At what biaxial strain in the (10-10) plane does the density of SiC (wurtzite) reach 3.30 g/cm³, within 0.01 g/cm³? Calculations with PBEsol in VASP answer this. Each run must use one of the listed settings. These are -1.5, -0.75, 0, +0.75 and +1.5 %.

The search begins at 0 %, with a result of 3.21 g/cm³. Here the result is too low. It is known that stretching a crystal usually lowers its density. Following this, we try -1.5 %. It yields 3.30 g/cm³. The search ends at -1.5 %. Its value of 3.30 g/cm³ lies within the tolerance. Total: two runs.